The task is to find, among 16 crystals of space group P2/m that contain oxygen, one with a formation energy of -2.62 eV/atom, within 0.09 eV/atom. Candidates are calculated one after another with PBE in GPAW 26.7.0.

The table below gives the volume per atom for each candidate, taken from earlier calculations.

```
candidate	volume per atom (Å³)
HfV3O8	10.813
Si2GeSnO8	9.554
Nb2O5	13.954
Mg5ZnO6	9.705
Ta2NbWO8	11.807
HfSn3O8	12.600
InCu7O4	14.781
HfTi3O8	11.226
Cu7AuO4	14.071
Ru3WO8	10.893
VAlCd4O8	11.977
TiSi3O8	8.762
TlCu7O4	15.094
Cd4SiSnO8	12.234
VZn4AlO8	10.520
HfSi2GeO8	9.682
```

For crystals of space group P2/m that contain oxygen, earlier results suggest that the formation energy is mostly higher where the volume per atom is larger. We use this as a guide. The first candidate is Si2GeSnO8, and its formation energy comes out as -1.99 eV/atom. The result is too high. Going to a smaller volume per atom leads us to TiSi3O8 (volume per atom 8.762 Å³), with a result of -2.61 eV/atom. That is within the tolerance, so the search ends with this crystal.